**Determination of the share of Si replaced by Pb that yields a target maximum zone-centre vibration frequency in Si6GeSn (P-42m)**

This study seeks the share of Si replaced by Pb that brings the maximum zone-centre vibration frequency of Si6GeSn (P-42m) to 435.0 cm⁻¹, within 10.0 cm⁻¹, by means of PET-OMAD-S calculations with UPET. In the present work, only the settings 16.7, 50, 83.3 and 100 % were accessible to calculation.

An initial calculation at 100 % yields 162.2 cm⁻¹.
A result that is too low at the outermost setting leaves only one direction open. The subsequent run therefore used 83.3 %, for which the value was 262.0 cm⁻¹.
The straight line through the preceding two runs meets the target at roughly 54 %. At the nearest available setting, 50 %, the result is 381.9 cm⁻¹.
Moving further in the same direction, a run at 16.7 % is performed, giving 437.1 cm⁻¹.
The value thus meets the target of 435.0 cm⁻¹ within the stated tolerance, and the search ends here after four runs.
The interpolated setting for exactly 435.0 cm⁻¹ is approximately 18.0 %.